**Finding the biaxial strain in the (010) plane at which Al3Ga2InP6 (Pm) reaches a target mean nearest-neighbour distance**

Calculations with PET-OMat-S in UPET are used to determine the biaxial strain in the (010) plane at which the mean nearest-neighbour distance of Al3Ga2InP6 (Pm) equals 2.4131 Å, within a tolerance of 0.0009 Å. Only the settings 0, +0.5, +1 and +1.5 % can be used in the calculations.

A first calculation is made at +1 %. The result is 2.4079 Å.

Because the current value is too low and stretching a crystal usually moves its atoms apart, the setting is moved accordingly. The run at +1.5 % gives 2.4128 Å. This meets the target: at +1.5 %, the value is 2.4128 Å.